Aim of these runs: find the share of Ge replaced by Si at which the density of MgGeSe3 (R3c) comes to 4.79 g/cm³ within 0.02 g/cm³. Method: PET-OMAD-S, program: UPET. Runs are possible at 0, 25, 50, 75 and 100 % only, so I have to work with those points.

At 25 % the first run gives 4.87 g/cm³. That is too high, and one run does not tell me which way to move, so I try 75 % next. It gives 4.69 g/cm³. A straight line through the last two runs reaches the target at about 47 %. The nearest available setting is 50 %, which gives 4.78 g/cm³. That is inside the tolerance, and I need no further runs.

The table below gives every run in the order it was made.

```
share replaced (%),density (g/cm³)
25,4.87
75,4.69
50,4.78
```